### Picking a crystal by mean nearest-neighbour distance among crystals of space group Pmn2_1

We search 11 crystals of space group Pmn2_1 for a mean nearest-neighbour distance of 2.82 Å, within 0.04 Å, using PET-MAD-S 1.6 calculations in UPET 0.3.1, one candidate after another.

Below, the known mean atomic mass of each candidate is listed:

\begin{tabular}{lr}
\hline
candidate & mean atomic mass (u) \\
\hline
GaBSbN & 54.08 \\
ZrTiSn2 & 94.13 \\
Si3Sn & 50.74 \\
CdPbTe2 & 143.70 \\
ZrTiO4 & 33.85 \\
HfPtGe2 & 129.71 \\
YNbSi2 & 59.50 \\
GaInN2 & 53.14 \\
VMnP2 & 41.96 \\
GaBAs2 & 57.59 \\
TiTaSiGe & 82.38 \\
\hline
\end{tabular}

For crystals of space group Pmn2_1, the mean atomic mass and the mean nearest-neighbour distance mostly rise together in earlier results, with a higher mean atomic mass going with a larger mean nearest-neighbour distance. The choice below follows this. The first candidate is Si3Sn, with a mean nearest-neighbour distance of 2.41 Å. With the value below the target, ZrTiSn2 is chosen for its higher mean atomic mass of 94.13 u. It yields 2.82 Å. Here the search ends, since this is the crystal we wanted.